Runs with LDA in CP2K 2026.2 determine at which thickness of a film with (110) faces the band gap of InCuSe2 (I-42d) equals 0.504 eV, within 0.010 eV. A relaxation with PBEsol precedes these calculations and supplies the crystal structures. We can run calculations only at 6.1, 8.2, 10.2 and 12.2 Å.

Starting at 8.2 Å, the calculation gives 0.629 eV. This is too high, and one run does not show which way to move, so the second run goes to 6.1 Å. It gives 0.635 eV. Since the last step led away from the target, the next run goes to the opposite side, at 10.2 Å, and returns 0.500 eV. The search ends at 10.2 Å with 0.500 eV, close enough to 0.504 eV, after three runs.